**Which biaxial strain in the (001) plane gives CdTe (zinc blende) the strain normal to the plane I wanted**

I searched for the biaxial strain in the (001) plane at which the strain normal to the plane of CdTe (zinc blende) comes to -0.954 %, with a tolerance of 0.200 %, running r2SCAN in GPAW. I can only run the calculations at -1.5, -0.75, +0.75 and +1.5 %, so the answer has to come from one of those settings.

My first run was at +1.5 %, which gives -2.044 %. At this point the value is too low. Since a crystal that is stretched in a plane usually gets thinner across it, I moved to -0.75 %, which gave 0.999 %. A linear estimate from the last two runs gives roughly +0.69 %, so the next run was at +0.75 %, the closest I can do, with -1.016 %. That meets the target within the tolerance, after three runs.